At which strain along [0001] under uniaxial stress does the uniaxial stress of TaNbN2 (P-6m2) equal 14.768 GPa, within 1.000 GPa? The question is answered by PBE calculations in VASP. Runs are restricted to the settings -2, -1, +1 and +2 %.

The first run, at -2 %, gives -15.458 GPa. At this stage the result was too low. It is known that more stretching needs more tensile stress. Accordingly, the search moved to -1 %, where the calculated value was -7.555 GPa. The straight line through the two most recent points crosses the target at about +1.8 %. A run at +2 %, the nearest available setting, gives 14.115 GPa. This result lies within the tolerance, and the search ended.